The aim is a strain normal to the plane of −0.536 % for Ti2CS (P6_3/mmc), within 0.100 %. The biaxial strain in the (0001) plane required is searched for with r2SCAN in the unnamed code. Calculations are available for -2, -1, +1 and +2 % only.

The first calculation, at −2 %, results in 1.113 %. It is known that a crystal that is stretched in a plane usually gets thinner across it. As the current value is too high, +1 % is run next and gives −0.534 %. With −0.534 % at +1 %, the target is reached, and the search is completed after two runs.